Calculations with PBE in GPAW are made one candidate at a time to find which of 14 point defects in crystals that contain silver has a defect formation energy of 5.90 eV, within 0.20 eV.

The outward shift of the neighbours of each candidate is known from earlier calculations and is listed below.

```
candidate	crystal structure	defect	mean outward shift of neighbours (Å)
Al3Ag	Cu3Au type	Ag vacancy, cell of 31 atoms	-0.049
AgBiS2	R-3m	S vacancy, cell of 27 atoms	-0.199
Li3Be4AgP4	I4mm	Be-on-P antisite (site 3 of 3), cell of 24 atoms	0.005
KAgGeF6	F-43m	K vacancy, cell of 35 atoms	0.134
AgSn2	fluorite	Sn vacancy, cell of 23 atoms	-0.009
Li2AgSn	Heusler	Sn-on-Ag antisite, cell of 32 atoms	0.052
NaAgCl2	P2/m	Na vacancy (site 2 of 2), cell of 23 atoms	0.058
Zr2Ag	I4/mmm	Ag vacancy, cell of 26 atoms	-0.008
Al5Cu4Ag	C2/m	Cu vacancy (11-fold site), cell of 29 atoms	-0.053
ZnAg	CsCl type	Ag vacancy, cell of 31 atoms	-0.164
HfAg2WS6	R3	Hf-on-Ag antisite (6-fold site), cell of 30 atoms	-0.091
Ga2Ag	P4/mmm	Ga vacancy, cell of 23 atoms	-0.120
Na5AgF6	P2/m	F vacancy (site 3 of 4), cell of 23 atoms	0.173
BaAg2Se2	I4/mmm	Ag vacancy, cell of 24 atoms	-0.079
```

The choice of candidates follows a trend seen in earlier results for point defects in crystals that contain silver, where a larger outward shift of the neighbours mostly goes with a higher defect formation energy.

1. First, the Ag vacancy in BaAg2Se2 is calculated. Its defect formation energy is 0.56 eV.
2. This is below the target, so the next candidate has a larger outward shift of the neighbours: the F vacancy in Na5AgF6, with an outward shift of the neighbours of 0.173 Å. It gives 5.80 eV.

At 5.80 eV, the result for the F vacancy in Na5AgF6 meets the target. In total, two runs were made.